We set out to find which of 15 crystals that contain phosphorus has a longitudinal speed of sound of 3.60 km/s, within 0.10 km/s, calculating the longitudinal speed of sound with SevenNet-l3i5 in SevenNet 0.13.0 for one candidate at a time.

The mean atomic mass of every candidate is already known and is listed in the table below.

| candidate | structure | mean atomic mass (u) |
|---|---|---|
| Sb2AsPO10 | C2 | 36 |
| AlInAsP | P3m1 | 62 |
| Sr2Ti2P2OF2 | I4/mmm | 43 |
| Al2Ga2AsP3 | Fmm2 | 45 |
| In5Sb2As2P | Imm2 | 100 |
| Mo3As2P | R32 | 78 |
| Al4AsP3 | P-4m2 | 34 |
| PdP2 | C2/c | 56 |
| Cs2HgPBr6 | P4/mmm | 98 |
| TiAlP2 | P-4m2 | 34 |
| Sr2NiCuP2 | P-6m2 | 60 |
| Al3In5Sb5P3 | Pm | 85 |
| In6As4PN | Pmm2 | 86 |
| TaWMoAsP2 | Cm | 100 |
| TaNbP2 | Imm2 | 84 |

Within crystals that contain phosphorus, earlier results show the mean atomic mass and the longitudinal speed of sound moving in opposite directions for the most part, with a higher mean atomic mass mostly meaning a lower longitudinal speed of sound, and this informed the order of the search.

We began with Sb2AsPO10 and obtained a longitudinal speed of sound of 5.52 km/s. This is too high, so we turned next to a crystal with a higher mean atomic mass, namely TaNbP2, whose mean atomic mass is 84 u. It gave 6.20 km/s. The result for TaNbP2 moved away from the target, contrary to the rule of thumb, so the mean atomic mass is evidently not all that counts. We continued the search from there. Since the value lay above the target, the next candidate was In5Sb2As2P, which has a higher mean atomic mass of 100 u, and its calculation returned 3.62 km/s. With this result the sought crystal had been found, and no further candidates were examined.